Among films that contain tungsten, a crystal with the right surface energy

Among 9 films that contain tungsten, the search looks for one whose surface energy comes to 1.40 J/m², give or take 0.10 J/m², calculating candidates one by one with PBEsol in VASP 6.6.1.

The table below gathers the mean nearest-neighbour distance of each candidate, taken from earlier calculations.

\begin{tabular}{lrrr}
\hline
candidate & crystal structure & film & mean nearest-neighbour distance (Å) \\
\hline
IrWO4(001) & P2\_1/c & 7.8 Å & 1.895 \\
In2WMoAs2(100) & C2/m & 18.7 Å & 2.651 \\
TiWN(11-20) & P3m1 & 7.5 Å & 2.021 \\
WMo(010) & Cmmm & 6.7 Å & 2.661 \\
WMoSi2Ge2(110) & C2/m & 9.0 Å & 2.570 \\
TiWO4(100) & I-4m2 & 7.8 Å & 1.890 \\
AgW4(110) & I4/mmm & 9.1 Å & 2.562 \\
W2Mo(001) & Fmmm & 6.7 Å & 2.664 \\
Ta2WMoSi8(010) & Cmm2 & 12.0 Å & 2.544 \\
\hline
\end{tabular}

Past results for films that contain tungsten suggest that a larger mean nearest-neighbour distance mostly comes with a higher surface energy. The search leans on that tendency when picking candidates. To start with, Ta2WMoSi8(010) is calculated and gives 2.42 J/m². Being too high, the result points towards a smaller mean nearest-neighbour distance, so TiWN(11-20) is tried next. Its mean nearest-neighbour distance is 2.021 Å, and it yields 3.03 J/m². TiWN(11-20) breaks the rule of thumb by moving away from the target, so more than the mean nearest-neighbour distance must be at work. The search continues nonetheless. Since the value is above the target, the search moves to a crystal with a smaller mean nearest-neighbour distance, namely TiWO4(100) (1.890 Å), which gives 1.03 J/m². Following a straight line through the last two points leads to a mean nearest-neighbour distance of about 1.914 Å. The best match left is IrWO4(001), with 1.895 Å, and the calculation returns 1.41 J/m². That falls inside the tolerance, so this is the crystal the search set out to find.